Runs with SevenNet-l3i5+D3(BJ) in SevenNet 0.13.0 determine at which biaxial strain in the (110) plane the density of BaCaTi2O6 (P4/mmm) comes to 5.12 g/cm³, within 0.01 g/cm³. The available settings are limited to -2.4, -1.6, -0.8 and 0 %.

The first run, at −0.8 %, gives 5.09 g/cm³. As the value is too low and stretching a crystal usually lowers its density, the next run uses −1.6 %. The result is 5.14 g/cm³. None of the available settings meets the target. The results for −1.6 % and −0.8 %, which are neighbours, enclose 5.12 g/cm³ but both lie outside the tolerance. Of the two, −1.6 % is closer, with 5.14 g/cm³. Linear interpolation gives an estimate of about −1.28 %.